Among 10 crystals that contain molybdenum, we look for a crystal whose maximum zone-centre phonon frequency without LO shift equals 623.3 cm⁻¹ within 20.0 cm⁻¹. Each candidate is calculated in turn with SevenNet-0 in SevenNet.

We collect the mean nearest-neighbour distance of the candidates, taken from earlier calculations, in the following table.

```
candidate         mean nearest-neighbour distance (Å)
NbW2Mo (P2/m)                                   2.748
Mo3Sn (P6_3/mmc)                                2.746
TaCo6Mo (P4/mmm)                                2.554
HfVMo2N4 (Pmm2)                                 2.133
Ti2MoN3 (P-3m1)                                 2.128
TiMoN (R3m)                                     2.053
SrMoTeO6 (P312)                                 2.040
W2MoSi6 (Fmmm)                                  2.611
RuWMoO9 (P4mm)                                  1.856
Hf2V2WMo (C2/m)                                 2.777
```

Earlier results for crystals that contain molybdenum show that those with a larger mean nearest-neighbour distance mostly have a lower maximum zone-centre phonon frequency without LO shift, and this trend guides the choice among the candidates.

1. We start with TaCo6Mo, whose maximum zone-centre phonon frequency without LO shift comes out at 219.9 cm⁻¹.
2. Being below the target, this points to a crystal with a smaller mean nearest-neighbour distance, and SrMoTeO6, at 2.040 Å, yields 621.2 cm⁻¹.

This crystal therefore matches the target of 623.3 cm⁻¹, and the search stops after two runs.